Searching crystals with the zinc-blende structure that contain nitrogen for a chosen density of states near the Fermi level

The question is which of 9 crystals with the zinc-blende structure that contain nitrogen has a density of states near the Fermi level of 0.60 states/eV per atom, within 0.03 states/eV per atom. We calculate the density of states near the Fermi level one candidate at a time, with PBEsol in Quantum ESPRESSO 7.5. Before choosing, we list the mean nearest-neighbour distance of each candidate, which earlier calculations have already provided.

| candidate | mean nearest-neighbour distance (Å) |
|---|---|
| VN | 1.90 |
| HfN | 2.11 |
| CoN | 1.82 |
| RuN | 1.95 |
| TaN | 2.04 |
| FeN | 1.81 |
| TiN | 1.97 |
| MoN | 1.99 |
| ZrN | 2.13 |

We are guided by earlier results for crystals with the zinc-blende structure that contain nitrogen, in which those with a larger mean nearest-neighbour distance mostly show a lower density of states near the Fermi level.

We start with TiN, which gives 0.43 states/eV per atom. Too low. The next candidate, VN, has a smaller mean nearest-neighbour distance of 1.90 Å and gives 0.98 states/eV per atom. A straight line through the last two results puts the target at a mean nearest-neighbour distance of about 1.95 Å. Of the remaining candidates, RuN comes nearest (1.95 Å), and it gives 0.62 states/eV per atom. The search is complete after three runs, since this crystal meets the requirement.